Finding a chosen formation energy among crystals that contain titanium

The aim is to find, among 13 crystals that contain titanium, a crystal whose formation energy is −3.20 eV/atom, to within 0.10 eV/atom. Candidates are calculated one after the other using r2SCAN in VASP.

Earlier calculations already give the mean nearest-neighbour distance for every candidate, as listed here.

| candidate | structure | mean nearest-neighbour distance (Å) |
|---|---|---|
| Ti3TaSi8 | C222 | 2.53 |
| Mg4TiSnO8 | F-43m | 1.95 |
| Sc2TiSbO6 | R3 | 2.03 |
| Ca2TiSnO6 | Pmm2 | 2.03 |
| TiMoGe2 | P-6m2 | 2.63 |
| BaTiSe3 | P4mm | 2.67 |
| Ba2Ti3PbO9 | P-3m1 | 2.15 |
| SrTiAl2O6 | R32 | 1.91 |
| ZrTi2TaSi8 | Amm2 | 2.51 |
| Zr2HfTiN4 | P2/m | 2.22 |
| Ti3AlN | Pm-3m | 2.23 |
| TiSn3Te2Se2S4 | C2/m | 2.60 |
| ZrTi2Mo2N5 | C2/m | 2.08 |

For crystals that contain titanium, earlier results point to a simple pattern: the mean nearest-neighbour distance and the formation energy tend to rise together. A larger mean nearest-neighbour distance mostly means a higher formation energy, and the choice follows from that.

Starting with TiSn3Te2Se2S4, the calculation gives −0.57 eV/atom. Since the result is above the target, a crystal with a smaller mean nearest-neighbour distance comes next. Mg4TiSnO8, at 1.95 Å, gives −2.87 eV/atom. That is above the target. Next comes SrTiAl2O6, with a smaller mean nearest-neighbour distance of 1.91 Å, and it gives −3.12 eV/atom. That is close enough to −3.20 eV/atom, which makes this the crystal the search was after.